I ask which of 13 films with (10-10) faces has a surface energy of 2.16 J/m², within 0.10 J/m², and calculate the surface energy one candidate at a time with PBE in VASP. The table gives the mean nearest-neighbour distance of every candidate, as obtained in earlier calculations.

| candidate | crystal structure | film | mean nearest-neighbour distance (Å) |
|---|---|---|---|
| CdSn2Te3(10-10) | P-3m1 | 11.6 Å | 2.9786 |
| Zn3Si2GeN6(10-10) | P31m | 4.7 Å | 1.7785 |
| ZrHf2C3(10-10) | P-3m1 | 8.6 Å | 2.1959 |
| HfGeO4(10-10) | P6_3mc | 5.2 Å | 1.7844 |
| ReMo(10-10) | R-3m | 4.8 Å | 2.5334 |
| Pt(10-10) | hcp | 9.6 Å | 2.7384 |
| NiPt(10-10) | R-3m | 3.9 Å | 2.5043 |
| ZrTaC2(10-10) | R-3m | 5.6 Å | 2.0827 |
| Mg3Te2Se(10-10) | P6_3mc | 11.7 Å | 2.6641 |
| FeNi(10-10) | R-3m | 3.6 Å | 2.4075 |
| Sc(10-10) | hcp | 14.4 Å | 3.1689 |
| PdSb(10-10) | NiAs type | 14.3 Å | 2.7353 |
| TiO(10-10) | P-62m | 11.6 Å | 2.0238 |

I guide the selection by a trend seen in earlier results for films with (10-10) faces: a larger mean nearest-neighbour distance mostly comes with a lower surface energy. A first calculation for NiPt(10-10) yields 1.87 J/m². With the result below the target, I move to ZrHf2C3(10-10), whose mean nearest-neighbour distance of 2.1959 Å is smaller. The calculation gives 3.86 J/m². The last two results, joined by a straight line, place the target at a mean nearest-neighbour distance of roughly 2.4594 Å. I take FeNi(10-10), whose mean nearest-neighbour distance of 2.4075 Å is closest, and obtain 2.21 J/m². I therefore take this crystal as the one I was looking for, since its result meets the target within the tolerance. In total I made three runs.